The aim is to find the biaxial strain in the (0001) plane at which the density of Ge2Bi2Te5 (P-3m1) equals 7.538 g/cm³, within a tolerance of 0.008 g/cm³. The calculations use LDA in CP2K 2026.2. The set of settings at which calculations were possible is limited to -1.5, -1, -0.5 and 0 %.

A first run is made at 0 %, giving 7.446 g/cm³.
The search has so far produced a value that is too low. As stretching a crystal usually lowers its density, the next run is made at -0.5 %, which returns 7.483 g/cm³.
Since the last step fell short, the next run proceeds further in the same direction, to -1 %. It gives 7.523 g/cm³.
The value approached the target without reaching it, so the setting is taken further, to -1.5 %, where the result is 7.562 g/cm³.
Between the adjacent settings -1.5 % and -1 % the result passes the target of 7.538 g/cm³, but neither lies within the tolerance. The nearest result is that of -1 %, namely 7.523 g/cm³. By linear interpolation, the target would be reached at about -1.19 %.